Setting the minimum direct gap of Mo2SeS3 (P3m1) by variation of strain along [1-100] under uniaxial stress

Task: find the strain along [1-100] under uniaxial stress at which Mo2SeS3 (P3m1) has a minimum direct gap of 1.274 eV (tolerance 0.009 eV). Calculations are run with PBE+D3(BJ) in VASP 6.6.1. Only the settings 0, +1.2, +2.4 and +3.6 % are available for calculation.

The search begins at 0 %, which gives 1.329 eV. With the first value too high and the first setting already at the edge of the range, all remaining candidates lie on one side. The run at +1.2 % followed, giving 1.272 eV. This is within the tolerance, and the search ends. For exactly 1.274 eV, interpolation between runs gives about +1.16 %.